Memo: which of the crystals of space group I4/mmm meets the wanted volume per atom

Goal: among 8 crystals of space group I4/mmm, find one with a volume per atom of 15.1 Å³ within 0.6 Å³. The volume per atom is computed with PBEsol in VASP for one candidate after another. The table below gives the known mean atomic mass of each candidate.

| candidate | mean atomic mass (u) |
|---|---|
| Au | 197.0 |
| YC2 | 37.6 |
| GaSb3 | 108.8 |
| Cu2GeCl4 | 48.8 |
| Mg3Te | 50.1 |
| In | 114.8 |
| Y | 88.9 |
| RbBr | 82.7 |

Among crystals of space group I4/mmm, a higher mean atomic mass has mostly gone with a larger volume per atom in earlier results, so I chose the next candidate on that basis.

1. First run: GaSb3, giving 24.2 Å³.
2. That is too high, so the next candidate should have a lower mean atomic mass. I chose Mg3Te, whose mean atomic mass is 50.1 u. It gives 23.4 Å³.
3. Since the result is above the target, I picked a crystal with a lower mean atomic mass: YC2, at 37.6 u. It gives 13.4 Å³.
4. From the last two runs, a straight line reaches the target at a mean atomic mass of about 39.7 u. I took Cu2GeCl4 (48.8 u), the nearest one left, and got 21.6 Å³.

Search status: ended without a candidate. The guiding rule, applied to the results so far, places the wanted mean atomic mass between 37.6 u and 48.8 u. None of the candidates I have not yet tried lies in that window. For reference, the closest value I obtained was 13.4 Å³, for YC2.